## Search among films with (110) faces for a specified minimum direct gap

The task is to find, among 11 films with (110) faces, one whose minimum direct gap equals 2.014 eV within 0.080 eV. Each candidate is calculated in turn with the unnamed plane-wave code at the PBEsol level. The mean nearest-neighbour distance of each candidate is known from earlier calculations and is listed in the following table.

| candidate | crystal structure | film | mean nearest-neighbour distance (Å) |
|---|---|---|---|
| Mg2As2O7(110) | C2/m | 5.1 Å | 1.7479 |
| HgTe(110) | – | 12 Å, Te at the surface | 2.7753 |
| GaAlN2(110) | P4/mmm | 8.3 Å | 2.0415 |
| LiGe2N3(110) | Cmc2_1 | 14.3 Å | 1.8467 |
| Pb2SeS(110) | P4mm | 12.3 Å | 2.7834 |
| Mg5Zn5Te6S4(110) | – | 11 Å, S at the surface | 2.4791 |
| InP(110) | zinc blende | 10.4 Å | 2.5275 |
| CdSn4Se5(110) | I4/m | 13.2 Å | 2.7377 |
| CuI(110) | zinc blende | 14.8 Å | 2.5360 |
| GaN(110) | zinc blende | 6.4 Å | 1.8855 |
| Cd2SeS(110) | I-42d | 4.2 Å | 2.4778 |

Earlier results for films with (110) faces show that a larger mean nearest-neighbour distance mostly goes with a smaller minimum direct gap. This is used to guide the choice of candidates.

The first candidate is Mg2As2O7(110), and its minimum direct gap comes out as 3.431 eV. Since the result is too high, a larger mean nearest-neighbour distance is required. The candidate Cd2SeS(110) (2.4778 Å) gives 1.993 eV. The target, 2.014 eV, is met by this crystal, which is therefore the one sought.